On the choice of pressure for a given volume per atom of Zn2SeS (R3m)

Calculations with r2SCAN, performed in VASP 6.6.1, are used to determine the pressure at which the volume per atom of Zn2SeS (R3m) equals 20.4 Å³ to within 0.1 Å³. Within this study, a crystal can be evaluated at 0, 1.5, 3 and 4.5 GPa only.

At 0 GPa, the initial calculation yields 21.1 Å³. The result up to this point is too high. Given that pressure lowers the volume per atom, the setting 3 GPa is examined next. It gives 20.3 Å³. This is within the tolerance around the target, and no further runs are needed. The search required two runs in total.